Screening crystals that contain iron by net spin moment per atom

Using r2SCAN in VASP, the net spin moment per atom was calculated for one candidate at a time, to find which of 11 crystals that contain iron reaches 1.8 μB, within 0.1 μB. The table lists the density of states near the Fermi level of the candidates, as obtained in earlier calculations.

| candidate | DOS within 0.2 eV of the Fermi level (states/eV per atom) |
|---|---|
| Fe3Pb (Fm-3m) | 1.02 |
| FeCu (WC type) | 0.56 |
| CaFeO3 (cubic perovskite) | 0.18 |
| Mg2FeBr6 (Fm-3m) | 0.46 |
| FeNi2Si (Heusler) | 0.54 |
| Fe3NiB4 (Imm2) | 0.46 |
| Sr2TaFeO6 (P4/mmm) | 0.14 |
| Ba2FeMoO6 (Fm-3m) | 0.18 |
| FeCo4Ni4 (I4/mmm) | 0.98 |
| Fe4Co2SiGe (P-4m2) | 0.60 |
| AlInFe4B4 (Cmmm) | 0.17 |

Earlier results for crystals that contain iron show that those with a higher density of states near the Fermi level mostly have a larger net spin moment per atom. This guides the choice of the next candidate. Starting with Mg2FeBr6, the calculated net spin moment per atom is 0.5 μB. Below the target, so the search turns to a higher density of states near the Fermi level. For Fe3Pb, with a density of states near the Fermi level of 1.02 states/eV per atom, the result is 2.0 μB. The last two results, joined by a straight line, suggest a density of states near the Fermi level of about 0.95 states/eV per atom. The nearest candidate still available is FeCo4Ni4 at 0.98 states/eV per atom. It gives 1.4 μB. After three runs, the search stops without a match. Going by the results so far and the rule that guided the search, the crystal we want should have a density of states near the Fermi level between 0.98 states/eV per atom and 1.02 states/eV per atom, but none of the candidates not yet computed falls in that range. The closest result came from Fe3Pb, at 2.0 μB.